Using PET-MAD-S 1.6+D3(BJ) in UPET 0.3.1, we calculate the shear modulus of 9 crystals of space group P-3m1 one at a time until we find one at 36 GPa, within 5 GPa.

For each candidate, the mean nearest-neighbour distance is known from previous calculations, as listed below.

```
candidate   mean nearest-neighbour distance (Å)
MoSeS                                     2.447
Sc2InN3                                   2.247
Sc2GaN3                                   2.179
Ga2SeS                                    2.393
ZnCd2Cl6                                  2.581
Sr2CaF6                                   2.411
Sc2AlN3                                   2.145
TiSn2Se2S4                                2.558
W2TeS3                                    2.465
```

For crystals of space group P-3m1, previous results suggest that the mean nearest-neighbour distance and the shear modulus tend to move in opposite directions: a larger mean nearest-neighbour distance mostly means a lower shear modulus. The search makes use of this.

For the first candidate, Sc2InN3, the result is 135 GPa.

Too high. We therefore moved to a larger mean nearest-neighbour distance and took W2TeS3, with 2.465 Å. It yields 32 GPa.

With this value inside the tolerance, the search is complete and this crystal is the answer.